**Searching among crystals that contain aluminium for a chosen formation energy**

The question is which of 12 crystals that contain aluminium has a formation energy of -0.53 eV/atom, to within 0.02 eV/atom. Candidates are calculated one after the other with PBEsol in VASP. Earlier calculations give the volume per atom of each candidate. The values are listed below.

```
candidate            volume per atom (Å³)
AlIn6As2P5 (I4mm)                   20.68
AlTlHgTe4 (I-4)                     33.10
Al4Ni3Cu3Ag2 (P3m1)                 12.92
AlIn4BN6 (P3m1)                     13.12
CaAl2C2 (P-3m1)                     12.85
Al5Ni3CuIr (P4mm)                   12.32
TiCrAlC (P-3m1)                     12.13
Hf2Al3C4 (P6_3/mmc)                 11.60
Al4GaP5 (Cm)                        20.40
Al5InAsN5 (P3m1)                    12.80
Ta2Al8NiCu (P4/mmm)                 18.42
AlIn2PN2 (Cm)                       16.76
```

Earlier work on crystals that contain aluminium links the volume per atom to the formation energy. Where the volume per atom is larger, the formation energy is mostly higher as well. This guides the selection. The first candidate is AlTlHgTe4. Its formation energy comes out as -0.21 eV/atom. Since the result is too high, a candidate with a smaller volume per atom is chosen. AlIn6As2P5 has a volume per atom of 20.68 Å³ and gives -0.06 eV/atom. Contrary to the expected trend, AlIn6As2P5 takes the value further from the target. This shows that the volume per atom is not the only factor. The search continues. Since the result is too high, a candidate with a smaller volume per atom is chosen. Hf2Al3C4 has a volume per atom of 11.60 Å³ and gives -0.55 eV/atom. This crystal is therefore the one sought, and the search ends.